Among 13 crystals of space group P4/mmm, we look for a density of states near the Fermi level of 0.140 states/eV per atom, allowing 0.030 states/eV per atom. Candidates are calculated one after another with vdW-DF-cx in VASP. Earlier calculations provide the following volumes per atom for the candidates.

\begin{tabular}{lr}
\hline
candidate & volume per atom (Å³) \\
\hline
TaNb2Ru3 & 15.587 \\
CdPbS2 & 23.035 \\
TaAl2Ru3 & 14.117 \\
FePd & 13.237 \\
AlGaCo2 & 11.403 \\
CuAu & 14.371 \\
CuMo & 13.454 \\
Mn2GaNiN & 10.610 \\
AlGaRu2 & 13.353 \\
CdSnS2 & 21.837 \\
TaCo6W & 11.400 \\
AlGaIr2 & 13.672 \\
GaInSe2 & 22.777 \\
\hline
\end{tabular}

For crystals of space group P4/mmm, earlier results suggest that the density of states near the Fermi level is mostly lower where the volume per atom is larger, and the search follows this trend.

Our first calculation, for CuMo, yields 0.657 states/eV per atom. The result is above the target. Next is CdSnS2, with a larger volume per atom of 21.837 Å³, giving 0.185 states/eV per atom. Fitting a straight line to the last two results gives a volume per atom near 22.636 Å³. Running GaInSe2, at 22.777 Å³, yields 0.401 states/eV per atom. The result for GaInSe2 moved away from the target, against the rule of thumb, so the volume per atom is not all that counts. We continue the search. To bring the value down, the search moves to a larger volume per atom and takes CdPbS2 (23.035 Å³), which gives 0.150 states/eV per atom. This crystal fits the search, and no further candidates need to be checked.